Problem: find the pressure for which the lattice parameter a of Hf2TiO6 (Immm) equals 3.5084 Å within a tolerance of 0.0020 Å. Calculations use PBEsol in the unnamed plane-wave code. Consider only 0, 2, 4 and 8 GPa, since runs at any other setting are not possible here.

The run at 0 GPa returns 3.5261 Å. The value so far is too high. Since pressure usually shortens the lattice parameters, the next setting is 4 GPa. It gives 3.5088 Å. Since this agrees with the target 3.5084 Å within the tolerance, the search stops here.